How the biaxial strain in the (0001) plane sets the density of Zn7CdTe8 (R3m)

Our aim is a density of 5.749 g/cm³ for Zn7CdTe8 (R3m), within 0.010 g/cm³, by choosing the biaxial strain in the (0001) plane. We find the right setting through PET-OMAD-S calculations done with UPET. We are restricted here to a fixed set of settings, namely -1, 0, +1 and +2 %.

The first run, at +1 %, gives 5.668 g/cm³. The result is too low. Physics helps with the next choice here: stretching a crystal usually lowers its density. Following this, we move to 0 %, which gives 5.745 g/cm³. Since this falls within the tolerance, the search ends after two runs.